Goal: find the biaxial strain in the (001) plane at which VWO5 (Pmn2_1) has a density of 5.70 g/cm³ within 0.02 g/cm³, using MACE-MPA-0 calculations in MACE 0.3.16. At settings other than -2.4, -1.2, 0, +1.2 and +2.4 %, no runs can be done.

A first calculation at 0 % returns 5.52 g/cm³.

It is known that stretching a crystal usually lowers its density. With the current value too low, that points to −1.2 %, and the run there gives 5.61 g/cm³.

A straight line through the last two runs reaches the target at about −2.4 %. The nearest available setting, −2.4 %, gives 5.70 g/cm³.

The target of 5.70 g/cm³ is met within the tolerance, and the search is complete after three runs.